What biaxial strain in the (001) plane brings HfN (rock salt) to the wanted density

We look for the biaxial strain in the (001) plane that brings the density of HfN (rock salt) to 14.007 g/cm³, allowing a deviation of 0.020 g/cm³. Each run uses PBEsol in CP2K. Keep in mind that the crystal can be computed at 0, +0.5, +1 and +1.5 % only.

We start at 0 %. The result is 14.123 g/cm³. The value so far is too high. Since stretching a crystal usually lowers its density, the next setting to try is +1 %, which gives 13.895 g/cm³.

From a straight line through the two latest points, the target should be near +0.51 %. At +0.5 %, the nearest possible setting, we get 14.008 g/cm³. The search is therefore complete after three runs, with the result within the tolerance.

Every calculation mentioned above appears in the table below, listed in the order it was run.

| strain (%) | density (g/cm³) |
|---|---|
| 0 | 14.123 |
| 1 | 13.895 |
| 0.5 | 14.008 |